Finding a target minimum direct gap among crystals of space group P3m1 that contain oxygen

Using WC in GPAW 26.7.0, I compute the minimum direct gap of one candidate after another among 9 crystals of space group P3m1 that contain oxygen until one is at 3.569 eV to within 0.100 eV. Before these runs, the structures were relaxed with PBE.

Known beforehand for all candidates: the mean atomic mass, as follows.

<table>
<tr><th>candidate</th><th>mean atomic mass (u)</th></tr>
<tr><td>LaLuO3</td><td>72.38</td></tr>
<tr><td>LaScO3</td><td>46.37</td></tr>
<tr><td>HfTiSn2O8</td><td>49.31</td></tr>
<tr><td>MgZnCdO3</td><td>41.68</td></tr>
<tr><td>ZnBeO2</td><td>26.60</td></tr>
<tr><td>La2LuYO6</td><td>63.77</td></tr>
<tr><td>LaYO3</td><td>55.16</td></tr>
<tr><td>MgZnO2</td><td>30.42</td></tr>
<tr><td>LaLuY2O6</td><td>58.77</td></tr>
</table>

Among crystals of space group P3m1 that contain oxygen, a higher mean atomic mass has mostly gone with a larger minimum direct gap in earlier results, so I let that guide the choice. I started with HfTiSn2O8 and got 3.741 eV. Too high. I moved to LaScO3, whose mean atomic mass is lower (46.37 u), and got 3.594 eV. Close enough to 3.569 eV. This is the one.